Calculations with r2SCAN (VASP) are used to find the pressure that brings the density of Ti2AlCu (Cmmm) to 5.36 g/cm³, within 0.01 g/cm³. Calculations are available only at the following settings: 0, 2, 4 and 6 GPa.

At 0 GPa, the initial calculation yields 5.13 g/cm³. The result so far is too low. Given that pressure raises the density, 4 GPa is chosen next and yields 5.28 g/cm³. A straight line through the last two runs reaches the target at about 6.1 GPa. The nearest available setting, 6 GPa, gives 5.35 g/cm³. As this is within tolerance of the target value, no further runs are needed.